Search among bismuth-doped crystals for a wanted change in volume per atom

Which of 8 bismuth-doped crystals has a change in volume per atom of 4.844 %, within 0.200 %? To answer this, the change in volume per atom was calculated for one candidate at a time with PBE+D3(BJ) in VASP. Listed below is the distance to the site's neighbours for each candidate, as known from earlier calculations.

```
candidate,crystal structure,defect,mean distance to neighbours (Å)
Pt2TeSe2S,Pm,"Bi-doped, cell of 24 atoms",2.743
NbMoSe4,P-6m2,"Bi-doped, cell of 24 atoms",2.783
In4Te2SeS,P3m1,"Bi-doped, −1% biaxial strain in the (0001) plane, cell of 32 atoms",2.933
Te,P3_121,"Bi-doped, +1.2% biaxial strain in the (0001) plane, cell of 27 atoms",2.990
ZrPdWS6,Cm,"Bi-doped, cell of 27 atoms",2.959
ZrHfS4,C2/m,"Bi-doped, cell of 36 atoms",2.753
Sb4Te3S3,Cm,"Bi-doped, cell of 30 atoms",3.005
WMoO4,P-6m2,"Bi-doped, cell of 24 atoms",2.291
```

For bismuth-doped crystals, earlier results indicate that the change in volume per atom is mostly smaller where the distance to the site's neighbours is larger. This relation was used to choose candidates.

Calculation starts with Bi-doped Pt2TeSe2S, which gives 1.128 %. Since the value is below the target, the next choice is Bi-doped WMoO4, whose distance to the site's neighbours is smaller at 2.291 Å. The result is 4.974 %. The search thus ends with this crystal, which meets the target within the tolerance.